Aim: to find the biaxial strain in the (001) plane at which the volume per atom of HfTi2WO8 (C222) reaches 12.54 Å³, within 0.01 Å³. Method: PBEsol calculations in VASP 6.6.1. No setting other than 0, +1, +2 and +3 % can be used in the runs.

Run 1, at 0 %, gives 12.36 Å³.

The current result is too low. It is known that stretching a crystal usually gives it more volume, so the search moves to +2 %, where the value is 12.53 Å³. This meets the target of 12.54 Å³ within the tolerance, and the search stops here.